The goal: among 12 crystals that contain silicon, find a minimum direct gap of 2.26 eV. Within 0.20 eV is fine. The minimum direct gap comes from LDA, run in GPAW 26.7.0, candidate by candidate. Structures first, then these numbers. The structures were relaxed with PBEsol. The table lists the mean atomic mass for each candidate. We have those numbers already.

```
candidate  structure  mean atomic mass (u)
SiGeO4           I-4                  27.5
SiPbP2          P3m1                  74.3
Zn4SiGeO8        I-4                  35.0
HfSiO4          Cmmm                  45.1
Sc2Si2O7        C2/m                  23.5
Mg2HfSiO6         R3                  35.1
SiGeSn2O8       Cmmm                  38.8
SiGe2PbO8       P3m1                  42.4
Si2PbN4           Pm                  45.6
Mg2SiO4        I-42d                  20.1
SiO2            Ama2                  20.0
SiO2          P6_222                  20.0
```

We look at earlier results for crystals that contain silicon. Those with a higher mean atomic mass mostly show a smaller minimum direct gap. So we choose with that in mind.

First candidate: SiPbP2. Result: 0.77 eV. That's below the target. We go for a lower mean atomic mass: Si2PbN4, with 45.6 u. Result: 0.78 eV. The value is too low, so we move to a lower mean atomic mass. We take Zn4SiGeO8 (35.0 u) and get 2.38 eV. That matches 2.26 eV. This is the one. It took three runs.